For SnS (rock salt), we search for the pressure that brings the mean nearest-neighbour distance to 2.863 Å, accepting any result within 0.004 Å. All runs use HSE06 in VASP. Runs are available at 0, 1.5, 3 and 4.5 GPa and at no other settings.

A first calculation at 1.5 GPa returns 2.874 Å. The value obtained so far is too high. Since pressure usually brings the atoms closer together, the next run uses 4.5 GPa, which gives 2.834 Å. A straight line through the last two runs reaches the target at about 2.3 GPa. The nearest available setting is 3 GPa, which gives 2.853 Å. No setting reaches the target of 2.863 Å. It lies between the results for the neighbouring settings 1.5 GPa and 3 GPa, but neither is within the tolerance. The closest is 3 GPa, with 2.853 Å. A straight line between the two results would reach the target at about 2.3 GPa.

The following table gathers the runs described above, kept in the order in which they were done.

| pressure (GPa) | mean nearest-neighbour distance (Å) |
|---|---|
| 1.5 | 2.874 |
| 4.5 | 2.834 |
| 3 | 2.853 |